# Targeting a given transverse speed of sound within crystals of space group Fm-3m

Calculations with rigid-ion Morse in LAMMPS were performed for one candidate at a time, to identify which of 13 crystals of space group Fm-3m has a transverse speed of sound of 2.9 km/s within 0.1 km/s. For each candidate, the mean nearest-neighbour distance is available from earlier calculations and is given in the following table.

```
candidate  mean nearest-neighbour distance (Å)
Sr2SiGeO6                               2.0331
BaSrTi2O6                               2.1465
Ba2ZrSnO6                               2.2399
Ba6GeO8                                 2.3346
Ca2SiGeO6                               1.9850
SrCaSn2O6                               2.1885
SrCaTi2O6                               2.1043
BaCaTi2O6                               2.1288
BaSrZr2O6                               2.2620
BaCaZr2O6                               2.2534
Ba2TiSnO6                               2.1746
Sr2ZrSnO6                               2.2130
Sr6SnO8                                 2.3224
```

The choice of candidates relied on earlier results for crystals of space group Fm-3m, in which the transverse speed of sound is mostly lower where the mean nearest-neighbour distance is larger.

The search starts with SrCaSn2O6, which gives 4.0 km/s. The result is too high. The next candidate, Ba6GeO8, has a larger mean nearest-neighbour distance (2.3346 Å) and gives 2.5 km/s. A straight line through the last two results puts the target at a mean nearest-neighbour distance of about 2.2956 Å. Of the remaining candidates, Sr6SnO8 (2.3224 Å) comes nearest and gives 2.9 km/s. This crystal meets the criterion, and the search stops here.